Which isotropic strain gives MgSe (rock salt) a minimum direct gap of 2.33 eV, within 0.04 eV? This is found by calculation, with PBE in the unnamed code. No setting other than -3, -2, -1.5, -1, -0.5, 0, +0.5, +1, +2 and +3 % can be run.

Starting at 0 %, the value comes out at 2.40 eV. Too high. The direction is not yet known, so a second run is made at −3 %. It gives 3.03 eV. Drawing a straight line through the last two results puts the target near +0.33 %. At +0.5 %, the nearest available, the value is 2.31 eV. That meets the target of 2.33 eV within the tolerance, so no further runs are needed.